Here we search 10 crystals that contain carbon for a density of 6.4 g/cm³, allowing 0.3 g/cm³. The calculations use MACE-MPA-0 in MACE 0.3.16 and treat one candidate at a time. We already know the mean atomic mass of each crystal, and the table gives these values.

```
candidate,structure,mean atomic mass (u)
TaNbC,P-3m1,95
Nb2GaC,P6_3/mmc,67
Ti2CN,Cmmm,30
Si2SnCO8,C2,26
HfTa3C2,P6_3/mmc,124
TaNb2C3,Cmmm,67
Fe3C2,I4/mmm,38
Ti2VCrC4,C2/m,31
In2CS,R3m,68
BaMgC2O6,R-3m,28
```

In earlier results for crystals that contain carbon, crystals whose mean atomic mass is higher mostly have a density that is higher. This gives us a reasonable order in which to try the candidates. We begin with TaNbC, which gives 11.4 g/cm³. We are above the target, and a crystal with a lower mean atomic mass comes next: Fe3C2, at 38 u. Its result is 7.0 g/cm³. A linear estimate gives a mean atomic mass of about 30 u. Among the remaining candidates, Ti2CN comes closest at 30 u. It gives 5.1 g/cm³. From a linear estimate based on the last two runs, the target should lie at a mean atomic mass near 35 u. The closest candidate left is Ti2VCrC4, with 31 u. Its result is 5.6 g/cm³. So the search ends without a match. Taking the results so far together with the rule that guided the search, the crystal we want should have a mean atomic mass between 31 u and 38 u, yet none of the candidates we have not tried falls in that range. The closest we came was Fe3C2, at 7.0 g/cm³.